**Finding the share of Al replaced by B that gives AlN (wurtzite) a chosen heat capacity at 300 K**

PBEsol calculations in Quantum ESPRESSO are used to find the share of Al replaced by B at which the heat capacity at 300 K of AlN (wurtzite) equals 8 J/(K·mol of atoms) to within 1 J/(K·mol of atoms). Runs are available at 0, 50, 75 and 100 % and at no other settings.

The first run, at 75 %, gives 11 J/(K·mol of atoms). This is too high. With a single run we cannot tell which direction to move, so a second run is made at 0 %. It gives 15 J/(K·mol of atoms).

The result went in the wrong direction, so we turn around to 100 %, which gives 8 J/(K·mol of atoms). The result is close enough to the target of 8 J/(K·mol of atoms), and no further runs are needed.